### Target maximum zone-centre phonon frequency without LO shift in crystals of space group C2/m that contain sulfur

Among 10 crystals of space group C2/m that contain sulfur, one with a maximum zone-centre phonon frequency without LO shift of 343 cm⁻¹, within 2 cm⁻¹, is sought. The maximum zone-centre phonon frequency without LO shift is obtained with SevenNet-l3i5+D3(BJ) in SevenNet 0.13.0, one candidate per run.

The mean atomic mass is already known for every candidate and is listed below.

```
candidate,mean atomic mass (u)
Sn3Se2S4,71.37
Zr2Hf3S10,69.23
ZrHf2S6,71.17
Mg3Bi2S2Cl8,55.91
PtSn2Se2S4,79.85
Ga3SeS2,58.71
Zn3Bi2S2Cl8,64.12
Hf2SnS6,74.23
Cd3Bi2S2Cl8,73.53
As2S3,49.20
```

The candidates are crystals of space group C2/m that contain sulfur. For such crystals of space group C2/m that contain sulfur, earlier results link a higher mean atomic mass with a lower maximum zone-centre phonon frequency without LO shift in most cases. The choice relies on this link. The first calculation, for Sn3Se2S4, yields a maximum zone-centre phonon frequency without LO shift of 311 cm⁻¹. Below target. Next is Zn3Bi2S2Cl8, chosen for its lower mean atomic mass (64.12 u), with the result 371 cm⁻¹. On a linear estimate, the target corresponds to a mean atomic mass of about 67.50 u. Among the candidates not yet tried, Zr2Hf3S10 is closest with 69.23 u. Its result is 344 cm⁻¹. The value falls inside the tolerance. This is the crystal the search was for.